The question was which of 13 crystals that contain niobium has a formation energy of −0.47 eV/atom, within 0.09 eV/atom. I calculated the formation energy one candidate at a time with MACE-MPA-0 in MACE 0.3.16.

From calculations done before, the mean nearest-neighbour distance of each candidate is as follows:

```
candidate             mean nearest-neighbour distance (Å)
HfNbAl4C5 (R3m)                                    2.0687
HfTa2NbGa2Co6 (P3m1)                               2.5023
TaNbC2 (C2/m)                                      2.2332
TaNbSe5 (Imma)                                     2.4918
ZrNb2SnO8 (I-42m)                                  2.0472
NbSO (Cmmm)                                        2.2020
K3NbAg6P2S12 (I222)                                2.3802
KScNb2O6 (P4/mmm)                                  2.1610
Zr3NbWMoN6 (Cm)                                    2.2246
TiNbO4 (R-3m)                                      2.1418
NbMo3 (Cu3Au type)                                 2.8945
NbRuPb2O6 (P4/mbm)                                 2.1172
Hf5NbN6 (P-3m1)                                    2.2468
```

To choose, I relied on what earlier results show for crystals that contain niobium: where the mean nearest-neighbour distance is larger, the formation energy is mostly higher too.

I started with TaNbC2, which gave −0.60 eV/atom.

Too low, so I picked Hf5NbN6, whose mean nearest-neighbour distance of 2.2468 Å is larger. Its result was −1.69 eV/atom.

With Hf5NbN6, the value went the wrong way despite the rule of thumb. The mean nearest-neighbour distance evidently isn't the whole story. With the result too low, HfTa2NbGa2Co6 came next because of its larger mean nearest-neighbour distance (2.5023 Å). It gave −0.32 eV/atom.

The last two results, joined by a straight line, point to a mean nearest-neighbour distance of about 2.4743 Å. Among those left, TaNbSe5 is closest with 2.4918 Å. Its result was −0.44 eV/atom.

Since this is within the tolerance, this crystal is the answer, found after four runs.